# Which of the crystals that contain titanium has the wanted mean nearest-neighbour distance

Using PET-OMAD-S in UPET, we calculate the mean nearest-neighbour distance of 8 crystals that contain titanium one by one until one reaches 2.5242 Å, within 0.0300 Å.

The following table gives the known mean atomic mass of every candidate.

```json
[
  {"candidate": "Ti3NbGe4 (Pmmm)", "mean atomic mass (u)": 65.9},
  {"candidate": "HfTi2Ta2Si5 (R3m)", "mean atomic mass (u)": 77.7},
  {"candidate": "Ti2SnO6 (C222)", "mean atomic mass (u)": 34.5},
  {"candidate": "HfTiO4 (C2/m)", "mean atomic mass (u)": 48.4},
  {"candidate": "ZrTiNbN3 (P3m1)", "mean atomic mass (u)": 45.7},
  {"candidate": "Hf4TiTa5Si6 (P3)", "mean atomic mass (u)": 114.7},
  {"candidate": "Ti5Ir6Mo (Pm)", "mean atomic mass (u)": 124.1},
  {"candidate": "Ti2TaNbV2N6 (C2)", "mean atomic mass (u)": 46.3}
]
```

Earlier data on crystals that contain titanium show a tendency that helps here. Those with a higher mean atomic mass mostly also have a larger mean nearest-neighbour distance, and the next candidate is chosen accordingly.

The first calculation, for Ti2TaNbV2N6, gives a mean nearest-neighbour distance of 2.0703 Å. The value is too low. A higher mean atomic mass should help, so Hf4TiTa5Si6 (114.7 u) is next. Its result is 2.6216 Å. That is too high, so the next candidate has a lower mean atomic mass: HfTi2Ta2Si5, with 77.7 u. It gives 2.5385 Å. With this result the search is complete, and this is the crystal that was looked for.